The aim is to find the share of Ga replaced by Al at which GaCdAsS (R3m) has a mean nearest-neighbour distance of 2.401 Å, to within 0.001 Å. Calculations were performed with PBEsol using the unnamed code. Calculations are available only at the following settings: 0, 25, 50, 75 and 100 %.

The run at 0 %, the first of the series, gives 2.411 Å.

A value that is too high at the outermost setting leaves only one direction open. This was the outcome of the first run, and the search continued with 50 %, which gave 2.401 Å.

With this result the target of 2.401 Å is met within the tolerance, and the search ends.